## Which share of Sn replaced by Hf gives SnO2 (Pbcn) the wanted electronic permittivity

Question: at which share of Sn replaced by Hf does the electronic permittivity of SnO2 (Pbcn) reach 4.27, within 0.02? Answered by calculations with HLE16 in VASP 6.6.1. Geometries come from an earlier relaxation with r2SCAN. Runs can be set up at 0, 25, 50, 75 and 100 %. Intermediate settings are not possible.

Run 1, at 50 %, gives 4.14.

Result too low, direction unknown from one point. Run at 75 % gives 4.27.

That meets the target 4.27 within tolerance. Search stopped after two runs.